## Identifying a crystal with a given density of states near the Fermi level among crystals of space group P6_3/mmc

We search 9 crystals of space group P6_3/mmc for one with a density of states near the Fermi level of 0.28 states/eV per atom to within 0.02 states/eV per atom. Candidates are calculated one after another using r2SCAN+D3(BJ) in GPAW. The following table gives the mean atomic mass, which is known for all candidates.

| candidate | mean atomic mass (u) |
|---|---|
| GaS | 51 |
| MoN | 55 |
| NbS2 | 52 |
| TiTe2 | 101 |
| TiS2 | 37 |
| TiSe2 | 69 |
| BiI | 168 |
| TaSe2 | 113 |
| BiS2 | 91 |

Among crystals of space group P6_3/mmc, a higher mean atomic mass has mostly gone together with a higher density of states near the Fermi level in earlier results, and the choice of candidates is guided by this.

We start with BiI, which gives 1.08 states/eV per atom. Since the result is too high, the next candidate should have a lower mean atomic mass. We choose TiSe2, with 69 u, and obtain 0.28 states/eV per atom. This crystal matches the target of 0.28 states/eV per atom within the tolerance and is the one that was looked for.